Search for a target effective hole mass among crystals that contain yttrium

Calculations with LAK in VASP are used to identify, among 10 crystals that contain yttrium, a crystal with an effective hole mass of 0.346 mₑ, within 0.060 mₑ. Candidates are taken one at a time. The crystal structures were relaxed beforehand with PBEsol, a different method from the one used for these values.

The band gap of each candidate, known from earlier calculations, is listed in the following table.

| candidate | band gap (eV) |
|---|---|
| Y2Pd2SiTe (R3m) | 0.4 |
| Y2Ni2BiSb (R3m) | 0.5 |
| Y6ScAlN8 (P2/m) | 0.8 |
| YGa5N6 (P2/m) | 0.7 |
| YGaInN3 (C2/m) | 1.4 |
| YAs3O8 (Cm) | 1.8 |
| YScN2 (Cm) | 0.6 |
| YAlGa2N4 (Pm) | 2.1 |
| Y6ScGaN8 (P2/m) | 0.9 |
| Y2HfTiO7 (Cm) | 4.9 |

In selecting candidates, use was made of the observation that crystals that contain yttrium with a larger band gap mostly have a larger effective hole mass, according to earlier results.

For the first candidate, YGa5N6, the effective hole mass comes out as 0.738 mₑ. The value exceeds the target. The next candidate therefore has a smaller band gap: Y2Pd2SiTe, at 0.4 eV, which gives 0.209 mₑ. The straight line through the two latest results indicates a band gap of about 0.5 eV. Among those left, Y2Ni2BiSb, at 0.5 eV, is nearest. It yields 0.223 mₑ. This result is too low, so a crystal with a larger band gap is taken next: YScN2, with 0.6 eV. It gives 0.385 mₑ. This crystal is therefore the one sought.